Which of 11 films that contain hafnium has an electron affinity of 3.649 eV, within 0.100 eV? The electron affinity is calculated with r2SCAN in VASP 6.6.1, one candidate at a time. Before the calculations, each structure was relaxed with PBEsol.

Earlier calculations give the band gap of each candidate:

```
candidate           crystal structure                     film  band gap (eV)
HfSnS4(110)                      Imma                   10.2 Å           1.41
Hf2Ti2SO7(100)                      –    8 Å, S at the surface           3.28
La2MgHfSeO5(11-20)                  –  11 Å, Se at the surface           3.11
ZrHfO4(100)                      Pmmn                    5.4 Å           3.01
Hf2SeO3(001)                        –  10 Å, Se at the surface           2.57
HfTiO4(001)                      P2/c                   10.1 Å           2.63
La2MgHfO6(11-20)                    –   11 Å, O at the surface           4.32
ZrHfSeO3(010)                       –  10 Å, Se at the surface           2.23
HfO2(100)                    P4_2/nmc                    3.6 Å           4.38
MgHfTiO5(100)                    C2/m                   10.0 Å           2.97
HfPtSn2Te8(110)                     –  11 Å, Hf at the surface           0.39
```

For films that contain hafnium, a larger band gap has mostly gone with a smaller electron affinity in earlier results. The choice is guided by that.

For HfPtSn2Te8(110), the first candidate, the electron affinity is 4.662 eV. Too high. Turning to a larger band gap, the next candidate is HfSnS4(110) (1.41 eV), which gives 5.050 eV. This time the rule fails: HfSnS4(110) moves away from the target, so more than band gap is at play. The search proceeds. Since the result exceeds the target, HfTiO4(001) follows, with a larger band gap of 2.63 eV, and yields 3.634 eV. This crystal is the one sought, matching 3.649 eV. The search ends after three runs.